# Searching crystals of space group Cm for a given maximum zone-centre phonon frequency without LO shift

Here the search is over 11 crystals of space group Cm for a maximum zone-centre phonon frequency without LO shift of 640.3 cm⁻¹, allowing 20.0 cm⁻¹. The calculations are done one at a time with SevenNet-l3i5+D3(BJ) in SevenNet 0.13.0. Here is the mean nearest-neighbour distance for each candidate, taken from earlier calculations:

<table>
<tr><th>candidate</th><th>mean nearest-neighbour distance (Å)</th></tr>
<tr><td>Y2HfTiO7</td><td>1.9507</td></tr>
<tr><td>Y2Sc3AlN6</td><td>2.1766</td></tr>
<tr><td>Zn3CdHg2O6</td><td>2.0553</td></tr>
<tr><td>Zn3CdHg2Te6</td><td>2.7024</td></tr>
<tr><td>Ti2SnPb3O9</td><td>2.0481</td></tr>
<tr><td>Mg7HgSe2S6</td><td>2.4571</td></tr>
<tr><td>Ga3In3Se4S2</td><td>2.4954</td></tr>
<tr><td>BiSb5Te7Se2</td><td>2.9760</td></tr>
<tr><td>Zn3CdHg2Se6</td><td>2.5223</td></tr>
<tr><td>Zn3CdHg2S6</td><td>2.4020</td></tr>
<tr><td>Al3Ga5As4P4</td><td>2.3766</td></tr>
</table>

For crystals of space group Cm, earlier results show that those with a larger mean nearest-neighbour distance mostly have a lower maximum zone-centre phonon frequency without LO shift. That helps decide which candidate to try next.

First up is Y2HfTiO7, and its maximum zone-centre phonon frequency without LO shift is 857.2 cm⁻¹.

That is too high, so the next candidate should have a larger mean nearest-neighbour distance: Y2Sc3AlN6, with 2.1766 Å. It gives 677.7 cm⁻¹.

Too high, so the next choice is Al3Ga5As4P4, whose mean nearest-neighbour distance is larger at 2.3766 Å. The result is 426.7 cm⁻¹.

So the search stops here without a hit. From what we have computed and the rule we followed, the mean nearest-neighbour distance of the wanted crystal should lie between 2.1766 Å and 2.3766 Å. None of the remaining untried candidates lies there, and the nearest value we found was 677.7 cm⁻¹, for Y2Sc3AlN6.